This section identifies which of 10 crystals of two elements reaches a heat capacity at 300 K of 10.44 J/(K·mol of atoms) to within 0.20 J/(K·mol of atoms). Each candidate is calculated in turn with PET-OMAD-S in UPET 0.3.1. Earlier calculations provide the volume per atom of each candidate, listed as follows.

```
candidate           volume per atom (Å³)
ScAg2 (I4/mmm)                     17.99
VZn3 (Cu3Au type)                  13.28
Al3Ag (P-6m2)                      16.25
AlH3 (R-3c)                         8.04
ScN (P6_3/mmc)                     13.14
LaAs (rock salt)                   28.91
HfPt (Cmcm)                        18.27
RuAs2 (Pnnm)                       16.61
LuPd3 (Cu3Au type)                 16.28
PtSb2 (Pa-3)                       22.49
```

Earlier results for crystals of two elements link a larger volume per atom to a higher heat capacity at 300 K in most cases, and the candidates are chosen accordingly.

PtSb2 is calculated first and gives a heat capacity at 300 K of 24.25 J/(K·mol of atoms).

Being above the target, the result calls for a smaller volume per atom. The next candidate, AlH3 at 8.04 Å³, gives 10.30 J/(K·mol of atoms).

This crystal meets the target, and no further candidates are examined.